Among 11 crystals of three elements, we look for one with a minimum direct gap of 1.5 eV, to within 0.2 eV. Candidates are calculated one after another with G0W0@PBE in VASP 6.6.1. Before these calculations, the structures were relaxed with PBEsol.

For each candidate, the mean atomic mass is already available:

```
candidate,structure,mean atomic mass (u)
Al2GaP3,I-4m2,36.10
Ga3AlN4,Pm,36.52
SnSiO4,I-4m2,35.13
TaO2F,P4/mmm,57.99
CaPbF4,R-3m,53.88
Na3VO4,I-42m,22.99
NbTl3Se4,I-43m,127.74
GaInP2,R3m,61.62
KAsF6,R-3m,28.50
YTaO4,P-4m2,55.64
MgSnO3,R3c,38.20
```

In earlier results for crystals of three elements, the mean atomic mass and the minimum direct gap mostly move in opposite directions: a higher mean atomic mass, a smaller minimum direct gap. This trend guides the search among the candidates. For TaO2F, the first candidate, the calculated minimum direct gap is 4.0 eV. The value is above the target. The next candidate, GaInP2, has a higher mean atomic mass of 61.62 u and yields 1.5 eV. This crystal meets the target 1.5 eV within the tolerance, so it is the one sought. The search ends after two runs.